The biaxial strain in the (0001) plane giving a mean nearest-neighbour distance of 2.4293 Å ± 0.0010 Å for NbWMo2S8 (P3m1) is sought. Runs are made with GFN1-xTB in tblite 0.8.0. Runs are possible only at the following settings: -1, 0, +1 and +2 %.

At 0 %, 2.4369 Å is obtained.

Because stretching a crystal usually moves its atoms apart, and the value obtained so far is too high, the search was moved to -1 %. This run gave 2.4298 Å.

The result lies within the tolerance of the target, so the search was ended after two runs.